For Pb6Te5Se (P-3m1), the transverse strain should reach -0.6 %, give or take 0.1 %. The setting varied is the strain along [11-20] under uniaxial stress, and each run uses PBEsol in VASP. Runs are available only at the following settings: -2, -1, +1 and +2 %.

The first calculation is done at -1 % and comes out at 0.3 %. Going to +2 % is the natural next step, because the value is too high and a crystal that is stretched in one direction usually shrinks across it. The run at +2 % gives -0.6 %. That is within the tolerance of the target, so the search ends after two runs in total.